**Tuning the minimum direct gap of Ca2AsCl (P3m1) by biaxial strain in the (0001) plane**

We searched for the biaxial strain in the (0001) plane that brought the minimum direct gap of Ca2AsCl (P3m1) to 1.88 eV, to within 0.01 eV, using PBE calculations in FLEUR. The calculations started from structures that had already been relaxed with PBEsol. Only a fixed set of settings was available for the simulations: -1.5, 0, +1.5 and +3 %.

The search began at 0 %, which gave 1.83 eV. The value was below the target, but one run gave no direction, so the next was made at -1.5 %, giving 1.74 eV. A linear estimate from the last two runs put the target near +0.8 %, so the run was made at +1.5 %, the closest setting available. It gave 1.90 eV. In the end the target of 1.88 eV was bracketed but not met. The results for the neighbouring settings 0 % and +1.5 % both fell outside the tolerance, with +1.5 % nearer at 1.90 eV. Joining them with a straight line gave an estimate of about +1.1 % for the point where the target would be reached.